# Finding the biaxial strain in the (001) plane at which WO3 (ReO3 type) reaches a target maximum zone-centre phonon frequency without LO shift

The question: at which biaxial strain in the (001) plane does the maximum zone-centre phonon frequency without LO shift of WO3 (ReO3 type) reach 579 cm⁻¹, within 1 cm⁻¹? We answer it with PBEsol calculations in VASP. The setting is limited to a fixed set. It can take 0, +1, +2 and +3 %, and nothing in between.

We start at 0 %. The result is 582 cm⁻¹. The first run used the setting at one end of the range, and its value came out too high. Only settings on one side remain, so +2 % is next. It gives 575 cm⁻¹.

From the last two runs, a linear estimate gives about +0.9 %. The closest setting we can use is +1 %. This gives 579 cm⁻¹. The tolerance is met, and no further run is needed.

The table lists all runs described above, in the order they were made.

\begin{tabular}{lr}
\hline
strain (\%) & max. phonon at Γ, no LO shift (cm⁻¹) \\
\hline
0 & 582 \\
2 & 575 \\
1 & 579 \\
\hline
\end{tabular}